Which of 12 point defects in crystals that contain phosphorus has a maximum gap near the Fermi level of 0.8 eV, within 0.1 eV? We calculate the maximum gap near the Fermi level one candidate at a time with r2SCAN+D3(BJ)-ATM in the unnamed plane-wave code.

We start from the distance to the site's neighbours of the candidates, as found in earlier calculations.

```
candidate     crystal structure                      defect  mean distance to neighbours (Å)
Al5In2As4P3                 R3m  Sn-doped, cell of 42 atoms                            2.630
BP                     wurtzite  Sb-doped, cell of 72 atoms                            2.154
Ga6AsP5                      Cm  Sn-doped, cell of 36 atoms                            2.564
Be3P2                      Ia-3  Cu-doped, cell of 40 atoms                            2.290
Zn2PN3                   Cmc2_1  Sn-doped, cell of 36 atoms                            2.007
Al4GaInAs2P4                 C2  Ge-doped, cell of 36 atoms                            2.472
Na3InP2O8                  C2/m  Si-doped, cell of 56 atoms                            1.624
In6AsP5                    C222  Mg-doped, cell of 24 atoms                            2.531
Mg2PN3                   Cmc2_1  As-doped, cell of 36 atoms                            2.157
CuPN2                     I-42d  Sn-doped, cell of 40 atoms                            2.001
Sr3BPO3                P6_3/mmc                     12.5% S                            3.305
Cu2AgPS4                 Pmn2_1  Br-doped, cell of 32 atoms                            2.633
```

For point defects in crystals that contain phosphorus, earlier results suggest that the maximum gap near the Fermi level is mostly smaller where the distance to the site's neighbours is larger, and the search follows this trend.

The first candidate is Sn-doped CuPN2, with a maximum gap near the Fermi level of 1.9 eV. The result is above the target. Next is Ge-doped Al4GaInAs2P4, with a larger distance to the site's neighbours of 2.472 Å, giving 1.4 eV. To bring the value down, the search moves to a larger distance to the site's neighbours and takes Br-doped Cu2AgPS4 (2.633 Å), which gives 0.8 eV. This crystal is the one we were looking for, and the search ends here after three runs.